## Determination of the biaxial strain in the (001) plane at which Al10Ni3Rh2 (P4/mmm) reaches a specified mean nearest-neighbour distance

The following runs, performed with PBEsol in the unnamed plane-wave code, seek the biaxial strain in the (001) plane that brings the mean nearest-neighbour distance of Al10Ni3Rh2 (P4/mmm) to 2.53 Å, with a tolerance of 0.01 Å. Calculations are available only at the following settings: 0, +1.5, +3 and +4.5 %.

Starting at +3 %, the value obtained is 2.51 Å.

So far the result is too low. It is known that stretching a crystal usually moves its atoms apart. The search therefore moves to +4.5 %, which yields 2.53 Å.

With this result inside the tolerance, the search is complete after two runs.